At which biaxial strain in the (001) plane does the density of W3MoO12 (P4) equal 6.06 g/cm³, within 0.01 g/cm³? PBE calculations in the unnamed plane-wave code are used to answer this. Runs are available at -1.5, -0.75, 0, +0.75 and +1.5 % and at no intermediate or further settings.

Starting at -1.5 %, the calculated value is 6.27 g/cm³.

Because stretching a crystal usually lowers its density, a value that is too high indicates which side to search. The next setting was -0.75 %, and the result was 6.20 g/cm³.

A straight line through the last two runs reaches the target at about +0.75 %. The nearest available setting is +0.75 %, which gives 6.05 g/cm³.

The result is within the tolerance, which ends the search. In total, three runs were needed.